## A screen of films with (10-10) faces for a chosen ionisation energy

Among 12 films with (10-10) faces, we looked for one with an ionisation energy of 6.8 eV, within 0.1 eV. The ionisation energy was calculated with HSE06@PBE in GPAW 26.7.0, candidate by candidate. Before these calculations, the structures were relaxed with PBE.

Earlier calculations gave the band gap of each candidate. The table lists them.

<table>
<tr><th>candidate</th><th>crystal structure</th><th>film</th><th>band gap (eV)</th></tr>
<tr><td>NaNbS2(10-10)</td><td>P6_3/mmc</td><td>5.9 Å</td><td>0.6</td></tr>
<tr><td>HgTe(10-10)</td><td>P3_121</td><td>6.8 Å</td><td>1.2</td></tr>
<tr><td>MgZn5O6(10-10)</td><td>P31m</td><td>14.8 Å</td><td>3.0</td></tr>
<tr><td>ZnTe(10-10)</td><td>wurtzite</td><td>11.3 Å</td><td>2.4</td></tr>
<tr><td>SiGe(10-10)</td><td>R-3m</td><td>3.4 Å, H-capped</td><td>3.1</td></tr>
<tr><td>NbGaC2(10-10)</td><td>P6_3mc</td><td>5.9 Å</td><td>0.6</td></tr>
<tr><td>MgTe(10-10)</td><td>wurtzite</td><td>8.0 Å</td><td>3.2</td></tr>
<tr><td>Si5PbC6(10-10)</td><td>P31m</td><td>4.8 Å</td><td>0.8</td></tr>
<tr><td>ZnS(10-10)</td><td>–</td><td>13 Å, S at the surface</td><td>3.3</td></tr>
<tr><td>Mg3Te2S(10-10)</td><td>–</td><td>12 Å, S at the surface</td><td>3.1</td></tr>
<tr><td>MgZn3CdHgO6(10-10)</td><td>–</td><td>10 Å, Hg at the surface</td><td>2.6</td></tr>
<tr><td>AlGa2In3N6(10-10)</td><td>P31m</td><td>5.1 Å</td><td>1.6</td></tr>
</table>

We relied on a trend seen in films with (10-10) faces. Where the band gap was larger, the ionisation energy was mostly higher too. The next candidate was picked on that basis.

The first candidate was MgTe(10-10). Its ionisation energy came out as 6.3 eV. The value fell short, so we moved to a larger band gap. ZnS(10-10), at 3.3 eV, gave 6.8 eV. This crystal met the target of 6.8 eV. The search ended.